Which pressure gives the wanted minimum direct gap for Rb2Se (antifluorite)

I want the pressure at which the minimum direct gap of Rb2Se (antifluorite) reaches 2.313 eV, within 0.030 eV. I calculate it with PBE in FLEUR MaX-R8.1. The structures were relaxed beforehand with r2SCAN. I can only run the calculation at 0, 1, 2 and 4 GPa.

The first run, at 0 GPa, gives 2.143 eV.

Since the first run sat at an extreme setting and gave too low a value, only one direction is left to search. The next run used 1 GPa. It gave 2.317 eV. This is close enough to 2.313 eV. The search ends after two runs.